The task is to find, among 13 crystals that contain zinc, one whose effective hole mass is 1.29 mₑ to within 0.05 mₑ. Each candidate is calculated separately with PBEsol in GPAW 26.7.0. Before these calculations, the structures had been relaxed with PBE.

From earlier calculations we know the band gap of each candidate. These values are collected below.

```
candidate,structure,band gap (eV)
ZnBe3O4,Amm2,3.43
Mg4Zn4Te5Se3,Pm,1.06
MgZn2Cd3S6,P3m1,1.30
MgZn2HgTe4,P-4m2,0.61
CdZnS2,P3m1,1.12
ZnCd2TeSeS,Pmm2,0.37
ZnCd2TeSe2,Imm2,0.34
Zn3CdSe2S2,Pm,0.73
ZnPb2Te2S,P3m1,0.86
Zn2CdHgS4,P3m1,0.59
MgZnCd2Te4,Aem2,0.97
Mg2ZnTe2S,P3m1,0.49
ZnCO3,R-3c,3.48
```

For crystals that contain zinc, earlier results show that band gap and effective hole mass mostly rise together: a larger band gap usually means a larger effective hole mass. The choice follows from this.

We begin with Zn3CdSe2S2. Its effective hole mass comes out as 0.25 mₑ. To bring the value up, we pick a crystal whose band gap is larger: ZnBe3O4, at 3.43 eV. The result is 1.30 mₑ. This is the crystal we were looking for, so the search ends here.